# Adjustment of biaxial strain in the (0001) plane to reach a prescribed volume per atom for NaS (P6_3/mmc)

The biaxial strain in the (0001) plane at which the volume per atom of NaS (P6_3/mmc) reaches 21.4 Å³ within 0.1 Å³ is sought. It is determined by PBE+D3(BJ) calculations with GPAW. Runs are restricted to 0, +1, +2 and +3 %, and no other settings can be used.

A first run is made at +2 %, giving 21.7 Å³. It is known that stretching a crystal usually gives it more volume. With the current value too high, 0 % was therefore chosen next, and 21.0 Å³ was obtained. Linear estimation from the last two runs gives about +1.1 %. The run is made at +1 %, the closest available, with the result 21.4 Å³. With this, 21.4 Å³ is matched within the tolerance after three runs, and the search is closed.

For reference, the runs are tabulated below in the order of execution.

| strain (%) | volume per atom (Å³) |
|---|---|
| 2 | 21.7 |
| 0 | 21.0 |
| 1 | 21.4 |